Task: among 12 crystals that contain cadmium, find one with a volume per atom of 27.457 Å³, within 0.400 Å³. Method: PET-MAD-S 1.6+D3(BJ). Program: UPET. One candidate per run.

The table gives the known mean atomic mass of each candidate.

```
candidate                  mean atomic mass (u)
HgCdSe2 (Cm)                                118
Zn2Cd4TeS5 (P3m1)                            72
ZnCdSeS (Pmc2_1)                             72
Cd5HgS6 (Cm)                                 80
Zn2Cd4Te3S3 (C2)                             88
Cd3SeS2 (R3)                                 80
Cd3TeSeS (P3m1)                              96
ZnCd2Te3 (C2)                               112
Cd2CuAg3Ge2Te8 (C2)                         111
Sc2CdS4 (spinel)                             47
HgCdTe2 (P3m1)                              142
NaCdF3 (cubic perovskite)                    38
```

Earlier data on crystals that contain cadmium: mean atomic mass and volume per atom mostly rise together. So a higher mean atomic mass points to a larger volume per atom. This guides the selection.

Run 1 is for Zn2Cd4TeS5. It gives 24.425 Å³.

The result is too low. Next is a crystal with a higher mean atomic mass: Zn2Cd4Te3S3, with 88 u. It gives 27.290 Å³.

This is the crystal we were looking for. No further candidate is needed.